Among 13 films with (11-20) faces, we look for one whose ionisation energy comes to 5.33 eV, with a tolerance of 0.06 eV. We compute the ionisation energy candidate by candidate, using r2SCAN+rVV10 in VASP. The calculations use crystal structures that we relax beforehand with r2SCAN.

Each candidate's band gap is known from earlier calculations. The values are as follows.

```
candidate	crystal structure	film	band gap (eV)
Ca3SeS2(11-20)	P-6m2	8.0 Å	2.649
Al2GaN3(11-20)	P-3m1	8.7 Å	0.860
KInS2(11-20)	R-3m	7.8 Å	2.920
GaBN2(11-20)	P3m1	7.2 Å	2.374
PdTeSe(11-20)	P3m1	3.9 Å	0.682
Ge3Sn(11-20)	R3m	6.3 Å, H-capped	1.298
Al3SbAs2(11-20)	P3m1	6.2 Å	0.403
AlInAs2(11-20)	R3m	8.4 Å	1.528
CsClO3(11-20)	R3m	12.7 Å	5.821
Al2SbAs(11-20)	R3m	8.4 Å	1.191
SiGeSn(11-20)	P3m1	8.3 Å, H-capped	1.281
NaCNO(11-20)	R3m	5.2 Å	4.990
Ga2PN(11-20)	R3m	7.0 Å	1.293
```

Among films with (11-20) faces, a larger band gap mostly goes with a higher ionisation energy, according to earlier results. This guides which candidate I pick next. The first candidate is CsClO3(11-20), and its ionisation energy is 6.64 eV. Since the last value is too high, the next candidate is GaBN2(11-20), with a smaller band gap of 2.374 eV. We obtain 5.44 eV. From a linear estimate based on the last two results, we expect the target near a band gap of 2.058 eV. The nearest remaining candidate is AlInAs2(11-20), at 1.528 eV, which yields 5.46 eV. Against the rule of thumb, AlInAs2(11-20) takes us further from the target. The band gap alone does not decide the outcome, and we go on. With the result above the target, we turn to a smaller band gap. The candidate Al2SbAs(11-20) has a band gap of 1.191 eV and gives 5.34 eV. That is close enough to 5.33 eV, and the search ends with this crystal.